## Finding the right biaxial strain in the (001) plane for a target mean nearest-neighbour distance of HfNb2Pb3O9 (Cmmm)

For HfNb2Pb3O9 (Cmmm), which biaxial strain in the (001) plane brings the mean nearest-neighbour distance to 2.1872 Å, give or take 0.0020 Å? We find out by running MACE-MPA-0 in MACE. Keep in mind that the runs are limited to -3, -2, -1 and 0 %.

At 0 %, the first result is 2.2288 Å. We are too high at the moment. Recall that stretching a crystal usually moves its atoms apart. Following that, we try -1 % next, which gives 2.2168 Å.

A linear estimate from the last two points puts the target near -3.5 %, so we run at -3 %, the closest setting, and get 2.1877 Å. That is within the tolerance, so the search ends here after three runs.